### Finding the strain along [11-20] under uniaxial stress that gives Cu3AuSn4 (P-3m1) its wanted volume per atom

The aim is to find the strain along [11-20] under uniaxial stress at which Cu3AuSn4 (P-3m1) attains a volume per atom of 19.657 Å³, to within 0.005 Å³. Calculations with PET-MAD-S 1.6 in UPET provide the answer. Runs are available at -1, -0.5, 0, +0.5 and +1 % and at no other settings.

A first run at 0 % returns 19.702 Å³. The value so far is too high. Since stretching a crystal usually gives it more volume, the search moves to -1 %, which gives 19.658 Å³. With this result inside the tolerance, the search concludes.